# Si5C (P2/m): mean nearest-neighbour distance as controlled by biaxial strain in the (001) plane

Using Tersoff in LAMMPS 22 Jul 2025, the biaxial strain in the (001) plane was adjusted from run to run to bring the mean nearest-neighbour distance of Si5C (P2/m) to 2.0496 Å, within 0.0010 Å. The available settings are limited to -2.25, -1.5, -0.75 and 0 %.

The first run, at 0 %, gives 2.0558 Å. The value so far is too high. Since stretching a crystal usually moves its atoms apart, the next run used −1.5 %, which gave 2.0426 Å. Drawing a straight line through the last two results puts the target near −0.70 %. At −0.75 %, the nearest setting available, the value is 2.0492 Å. The result falls within the tolerance, which completes the search.